Which strain along [110] under uniaxial stress gives FeCo (CsCl type) a volume per atom of 11.077 Å³, within 0.006 Å³? Runs with PBEsol in GPAW 26.7.0 are carried out until this is settled. The setup permits calculations at -3, -2, -1 and 0 %, and no other values can be chosen.

At −2 %, the calculation yields 10.996 Å³. Because the current value is too low and stretching a crystal usually gives it more volume, the setting is moved accordingly. The run at −1 % gives 11.036 Å³. The last two runs suggest, by a linear estimate, a setting of about 0.0 %. The closest one available is 0 %, and it yields 11.079 Å³. This result lies within the tolerance of the target, and the search ends here.